**Tuning the mean nearest-neighbour distance of Li3N (P6/mmm) by varying the biaxial strain in the (0001) plane**

The aim was a mean nearest-neighbour distance of 2.028 Å for Li3N (P6/mmm), within 0.002 Å, by varying the biaxial strain in the (0001) plane. Calculations used PET-OMat-S in UPET. Only -2.4, -1.2, 0, +1.2 and +2.4 % are available as settings for the runs.

Starting at -2.4 %, we obtain 1.992 Å. It is known that stretching a crystal usually moves its atoms apart. The result so far was too low, so the next setting was 0 %. This gave 2.016 Å. From a straight line through the last two results, the target lies at about +1.2 %. At +1.2 %, the closest setting, the value is 2.028 Å. This meets the target within the tolerance. The search required three runs.